### Searching among crystals of space group R-3m for a crystal with a chosen mean nearest-neighbour distance

This search looks among 10 crystals of space group R-3m for a mean nearest-neighbour distance of 3.116 Å within 0.030 Å. Each candidate is calculated in turn with rev-vdW-DF2 in VASP 6.6.1. The mean atomic mass is already known for each candidate and is listed below.

```
candidate  mean atomic mass (u)
ZrTe2                    115.47
InBi3S6                   93.41
ZrS2                      51.78
Ga2GeS4                   48.62
TaS2                      81.69
PbSb2Te4                 137.30
MgGa2Se4                  68.52
ZrSe2                     83.06
Bi2TeI                   168.12
MgHgO2                    64.22
```

For crystals of space group R-3m, earlier results indicate that mean nearest-neighbour distance is mostly larger where mean atomic mass is higher. The search uses this to pick candidates.

1. The search begins with ZrSe2, which gives 2.697 Å.
2. The value lies below the target. A candidate with a higher mean atomic mass is needed. PbSb2Te4, at 137.30 u, gives 3.109 Å.

This crystal is the one that was looked for, and the search ends here.